# Screening crystals that contain silver by maximum zone-centre phonon frequency without LO shift

The task: among 13 crystals that contain silver, find one with a maximum zone-centre phonon frequency without LO shift of 314 cm⁻¹, within 8 cm⁻¹. Each candidate is calculated in turn with r2SCAN in the unnamed plane-wave code.

The mean atomic mass of each candidate is already known:

| candidate | mean atomic mass (u) |
|---|---|
| Cu3Ag3Sn2 (P-6m2) | 94 |
| GdAg (CsCl type) | 133 |
| In2CuAgS4 (I-4) | 66 |
| AgIr2W (P4/mmm) | 169 |
| MgAg2SnS4 (I-42m) | 61 |
| Ni2AgSn (Heusler) | 86 |
| Ag3Au (Cu3Au type) | 130 |
| InAgAuSn (P3m1) | 135 |
| ZnAg2SiSe2S2 (C2) | 66 |
| Al5AgWMo (P4/mmm) | 65 |
| Co2AgW (P4/mmm) | 102 |
| NiAgAu2 (F-43m) | 140 |
| AgMo3 (P4/mmm) | 99 |

Among crystals that contain silver, a higher mean atomic mass mostly goes with a lower maximum zone-centre phonon frequency without LO shift. Earlier results show this. We use it to pick the next candidate.

We start with Cu3Ag3Sn2. The result is 186 cm⁻¹. Too low. We move to a lower mean atomic mass and pick MgAg2SnS4 (61 u). The result is 341 cm⁻¹. Above target, so the search turns to a higher mean atomic mass. In2CuAgS4 has 66 u and gives 319 cm⁻¹. That is close enough to 314 cm⁻¹. The search ends after three runs.